## Screening bismuth-doped crystals for a target change in volume per atom

Among 11 bismuth-doped crystals, one with a change in volume per atom of 2.6 % (tolerance 0.1 %) is sought. Candidates are calculated one after the other with PET-OMAD-S in UPET 0.3.1.

For each candidate, the distance to the site's neighbours is already known from previous calculations. The values are:

```
candidate      crystal structure                      defect  mean distance to neighbours (Å)
InSb                 zinc blende  Bi-doped, cell of 32 atoms                            2.882
Si4GeC                      P3m1  Bi-doped, cell of 24 atoms                            2.319
Ba3Zn3P2TeO14               P321  Bi-doped, cell of 46 atoms                            1.997
Si3Ge                         R3  Bi-doped, cell of 24 atoms                            2.671
SiGe                    wurtzite  Bi-doped, cell of 48 atoms                            2.645
Li3Pb                      Fm-3m  Bi-doped, cell of 32 atoms                            2.856
YAl2Ge2                    P-3m1  Bi-doped, cell of 30 atoms                            2.781
Hg2TeS                       R3m  Bi-doped, cell of 28 atoms                            2.857
V                            bcc  Bi-doped, cell of 32 atoms                            2.725
WC                       WC type  Bi-doped, cell of 36 atoms                            2.384
ScTaPb2O6                   Pmm2  Bi-doped, cell of 40 atoms                            2.468
```

The choice of candidates is guided by earlier results for bismuth-doped crystals, in which a larger distance to the site's neighbours mostly came with a smaller change in volume per atom.

We start with Bi-doped SiGe, which gives 1.6 %. Since the value is too low, the next candidate is Bi-doped ScTaPb2O6, with a smaller distance to the site's neighbours of 2.468 Å. Its result is 0.0 %. This does not follow the rule of thumb: Bi-doped ScTaPb2O6 takes the result away from the target. Other factors besides the distance to the site's neighbours play a part, and the search goes on. Since the value is too low, the next candidate is Bi-doped Ba3Zn3P2TeO14, with a smaller distance to the site's neighbours of 1.997 Å. Its result is 3.2 %. This is too high, so a crystal with a larger distance to the site's neighbours is next: Bi-doped Si4GeC, whose distance to the site's neighbours is 2.319 Å. It gives 3.2 %. The result lies above the target. We therefore move to a larger distance to the site's neighbours and calculate Bi-doped WC (2.384 Å), which yields 2.6 %. This crystal is the one sought, and the search ends with five runs in total.